Screening crystals of three elements by band gap

The goal is a band gap of 2.113 eV, within 0.200 eV. There are 12 crystals of three elements to choose from, and each is calculated with DD-RSH-CAM in VASP only when needed. Structures were not relaxed with the method used here but earlier, with HSE06. Below, the known mean atomic mass of each candidate is listed:

```
candidate  structure  mean atomic mass (u)
SnPb3O4         I4mm                100.54
Mg2Cd3Se5      I-4m2                 78.07
CuBSe2         I-42d                 58.07
Sr2SiO4       I4/mmm                 38.19
NaBF4           Cmcm                 18.30
Li3BiO4        I-43m                 36.72
LaAuTe2         Pnnm                147.77
SrSiAs2        I-42d                 66.39
ZnGeO3           R-3                 37.20
Ca2HfO4       I4/mmm                 46.09
Li6Br3N        P-3m1                 29.54
Li4BrN          R-3m                 20.28
```

Among crystals of three elements, earlier results show that a higher mean atomic mass mostly goes with a smaller band gap. We use this to choose the next candidate.

The search begins with Li6Br3N, whose band gap is 3.993 eV. That is too high, so the next candidate should have a higher mean atomic mass: Ca2HfO4, with 46.09 u. It gives 6.253 eV. Moving to Ca2HfO4 took the value away from the target. Since mean atomic mass does not tell the whole story, the search continues. Since the result is too high, we pick a crystal with a higher mean atomic mass, namely Mg2Cd3Se5 (78.07 u), and get 2.994 eV. The last two results, joined by a straight line, point to a mean atomic mass of about 86.72 u. Of those left, SnPb3O4 with 100.54 u is nearest. It yields 2.334 eV. The result is too high, so the search moves to a higher mean atomic mass. For LaAuTe2, with 147.77 u, the value is 2.155 eV. Since the result lies within the tolerance, the search is over and this crystal is the one sought.